Which of 10 crystals of space group R3m has a density of states near the Fermi level of 0.38 states/eV per atom, within 0.02 states/eV per atom? Candidates are calculated one at a time with PBE in ABINIT 10.8.3. Crystal structures come from a prior relaxation with PBEsol. Candidates and their known mean atomic mass:

```
candidate  mean atomic mass (u)
GeSnCS                     58.9
AuSbTe2                   143.5
Si4Ge5Pb                   68.3
Hf2Nb2VC5                  65.4
HfTiCN                     63.1
HfNb3WC5                   70.1
HfMoCN                     75.1
Si4Ge5Sn                   59.4
WMoN                       97.9
MnInH3                     34.6
```

Within crystals of space group R3m, candidates with a higher mean atomic mass have mostly shown a higher density of states near the Fermi level in earlier results, which directs the selection.

Starting with MnInH3, the result is 0.31 states/eV per atom. To raise the result, GeSnCS is tried, with a higher mean atomic mass of 58.9 u. It gives 0.27 states/eV per atom. Against the rule of thumb, GeSnCS moved the result away from the target. Mean atomic mass alone does not decide, and the search goes on. Since the value is too low, the next candidate is HfMoCN, whose mean atomic mass is higher (75.1 u). Result: 0.37 states/eV per atom. This crystal is the match, found after three runs.